Data for crystals of two elements: locating a given maximum zone-centre phonon frequency without LO shift

The aim is to find which of 15 crystals of two elements has a maximum zone-centre phonon frequency without LO shift of 417.1 cm⁻¹, to within 10.0 cm⁻¹. The maximum zone-centre phonon frequency without LO shift is calculated with PET-OMat-S in UPET 0.3.1, one candidate at a time. The search is guided by the mean atomic mass, known for all candidates and given below.

| candidate | structure | mean atomic mass (u) |
|---|---|---|
| FeAg3 | Pmm2 | 95 |
| SiO2 | P4_12_12 | 20 |
| TiSi2 | fluorite | 35 |
| CdAu5 | F-43m | 183 |
| Cu7W | Fm-3m | 79 |
| LaSi2 | P4_132 | 65 |
| Fe4P | P-43m | 51 |
| HfCo2 | cubic Laves | 99 |
| ScSb | rock salt | 83 |
| Ru5Mo3 | R32 | 99 |
| TiN | rock salt | 31 |
| NbP | WC type | 62 |
| PtS2 | Fd-3m | 86 |
| Pt9Re | P-6m2 | 194 |
| Ge7Sn3 | R3m | 86 |

Among crystals of two elements, a higher mean atomic mass has mostly gone with a lower maximum zone-centre phonon frequency without LO shift in earlier results, and the choice of candidates is guided by this.

For NbP, the first candidate, the maximum zone-centre phonon frequency without LO shift comes out at 364.3 cm⁻¹. This is too low, so the next candidate has a lower mean atomic mass: Fe4P, with 51 u. It gives 416.6 cm⁻¹. The search therefore ends here, after two runs, with this crystal as the answer.